The task is to find which of 12 crystals of space group P6_3/mmc that contain oxygen has a density of 6.1 g/cm³, to within 0.1 g/cm³. The density is calculated for one candidate at a time with PBEsol in the unnamed code. The mean atomic mass of each candidate is already known and is listed below.

\begin{tabular}{lr}
\hline
candidate & mean atomic mass (u) \\
\hline
InCuO2 & 52.59 \\
LuAlO3 & 49.99 \\
CuScO2 & 35.12 \\
YAgO2 & 57.19 \\
Al11InO17 & 23.57 \\
LaCuO2 & 58.61 \\
Mg2ZnO3 & 27.00 \\
Ga2O3 & 37.49 \\
LiScO2 & 20.97 \\
AlInCd2O5 & 49.62 \\
BaZrO3 & 55.31 \\
NaLiO2 & 15.48 \\
\hline
\end{tabular}

Past results for crystals of space group P6_3/mmc that contain oxygen suggest that a higher mean atomic mass mostly means a higher density, and this is used to guide the search. We began with CuScO2, which gives 4.7 g/cm³. The value falls short of the target. We therefore moved to AlInCd2O5, whose mean atomic mass is higher at 49.62 u, and obtained 6.3 g/cm³. Since the value is too high, the search moves to a lower mean atomic mass and takes Ga2O3 (37.49 u), which yields 6.1 g/cm³. This is the crystal sought, and the search ends after three runs.